Finding the right mean nearest-neighbour distance among crystals that contain sulfur

Using VASP with PBEsol, we calculate the mean nearest-neighbour distance of 9 crystals that contain sulfur one at a time until one comes within 0.020 Å of 2.343 Å. Each candidate's mean atomic mass is known in advance, as the following table shows.

| candidate | structure | mean atomic mass (u) |
|---|---|---|
| Al3InS4 | Pm | 40.5 |
| Li2TaSbS6 | R3 | 50.9 |
| ZnCd2S3 | Imm2 | 64.4 |
| SnPb3S4 | P4/mmm | 108.6 |
| Be2AlCuS4 | I-42m | 29.6 |
| ScCuSeS | Pmm2 | 54.9 |
| Cd6SeS5 | P3m1 | 76.1 |
| Ba2HfTiS6 | Fm-3m | 69.3 |
| SnPb3Se2S2 | Pmm2 | 120.3 |

Looking at earlier results for crystals that contain sulfur, a higher mean atomic mass usually comes with a larger mean nearest-neighbour distance. The search makes use of this.

1. The search opens with Li2TaSbS6, and its mean nearest-neighbour distance is 2.417 Å.
2. Since the result is above the target, the next candidate should have a lower mean atomic mass. We pick Al3InS4 (40.5 u), which gives 2.335 Å.

That settles it: this is the crystal the search set out to find.